### Which biaxial strain in the (001) plane gives WMoS4 (Pm) the density we want

This search looks for the biaxial strain in the (001) plane that gives WMoS4 (Pm) a density of 6.51 g/cm³, within 0.01 g/cm³. All runs use PBE+D3(BJ) in GPAW 26.7.0. Runs can only be done at the following settings: -1, -0.5, 0, +0.5 and +1 %.

Starting at +0.5 %, we get 6.49 g/cm³. The value so far is too low. Since stretching a crystal usually lowers its density, the next setting to try is -0.5 %, and it gives 6.59 g/cm³. Since the target falls between -0.5 % and +0.5 %, the next run is at 0 %, in between. The result is 6.54 g/cm³. Between the neighbouring settings 0 % and +0.5 %, the result passes 6.51 g/cm³, but neither run is close enough to count. The best we have is +0.5 %, with 6.49 g/cm³. If the result changed linearly between the two, the target would be reached at about +0.30 %.